## Locating a specified surface energy among films that contain silver

Candidates: 12 films that contain silver. The surface energy of each is calculated in turn with MACE-MPA-0+D3(BJ) in MACE until one reaches 0.44 J/m² within 0.03 J/m². Mean nearest-neighbour distance for each candidate, from earlier calculations:

| candidate | crystal structure | film | mean nearest-neighbour distance (Å) |
|---|---|---|---|
| AgCl(001) | rock salt | 13.6 Å | 2.7489 |
| NaSc2AgO4(010) | C2/m | 6.4 Å | 2.0545 |
| Ag2O(111) | Pn-3m | 10.9 Å | 2.0781 |
| LaAgO2(11-20) | P6_3/mmc | 9.6 Å | 2.1301 |
| InAgS2(110) | I-42d | 4.1 Å | 2.4389 |
| Ag2O3(010) | Fdd2 | 6.4 Å | 2.0208 |
| RbHfAgTe3(001) | P2_1/m | 10.0 Å | 2.9345 |
| AgP2(001) | P2_1/c | 3.6 Å | 2.2492 |
| InCdAgSe3(010) | Cm | 8.5 Å | 2.5883 |
| NaAgO(110) | I4/mmm | 6.6 Å | 2.1612 |
| AgBiS2(11-20) | R-3m | 6.0 Å | 2.6589 |
| Ag2Se(100) | P2_12_12_1 | 9.0 Å | 2.5806 |

Among films that contain silver, mean nearest-neighbour distance and surface energy mostly move in opposite directions in earlier results: a larger mean nearest-neighbour distance goes with a lower surface energy. The search uses this. AgP2(001) is calculated first. Its surface energy is 1.01 J/m². Since the value exceeds the target, AgBiS2(11-20) is chosen next for its larger mean nearest-neighbour distance of 2.6589 Å. Result: 0.80 J/m². To bring the value down, a crystal with a larger mean nearest-neighbour distance is taken: RbHfAgTe3(001), at 2.9345 Å. Its result is 0.43 J/m². This crystal meets the target of 0.44 J/m² within tolerance. The search ends after three runs.